# How the pressure changes the density of Y2CdSe4 (P3m1)

Here is our question. At which pressure does the density of Y2CdSe4 (P3m1) reach 4.269 g/cm³, within 0.008 g/cm³? We answer it with PBE calculations in GPAW. Keep in mind that only a few settings are available. They are 0, 0.5, 1 and 1.5 GPa.

Our starting point is 0 GPa. There the calculation gives 4.221 g/cm³.

The current value is too low. Here the physics helps, since pressure raises the density. The next setting is therefore 1 GPa. It gives 4.322 g/cm³.

A straight line through the two latest points crosses the target at roughly 0.48 GPa. So we go to 0.5 GPa, the nearest setting. This gives 4.272 g/cm³.

This value lies within the tolerance. The search ends after three runs.